We determine the share of Ga replaced by In at which the mean nearest-neighbour distance of AlGa2As2P (Pm) reaches 2.47 Å within 0.01 Å, using PBEsol calculations in VASP. Within this study, simulations are restricted to 0, 25, 50, 75 and 100 %.

We start at 50 % and obtain 2.43 Å. This is too low, and one run does not indicate the direction, so a second run at 0 % follows. It gives 2.40 Å. Reversing direction, we run at 75 % and obtain 2.47 Å. Agreement with the target of 2.47 Å is within the tolerance, which concludes the search after three runs.